For KNbCu2Se4 (Ama2), I searched for the biaxial strain in the (001) plane that gives a density of 4.51 g/cm³ within 0.01 g/cm³, using calculations with MACE-MPA-0 in MACE. I could only run the calculations at -2.4, -1.6, -0.8 and 0 %.

At 0 %, where I began, the value came out as 4.33 g/cm³. Because stretching a crystal usually lowers its density, and my value was too low, I tried −1.6 % next and obtained 4.45 g/cm³.

A straight line through the last two runs reaches the target at about −2.40 %. The nearest setting I could use was −2.4 %, and it gave 4.50 g/cm³. The result is within the tolerance, which ended the search after three runs.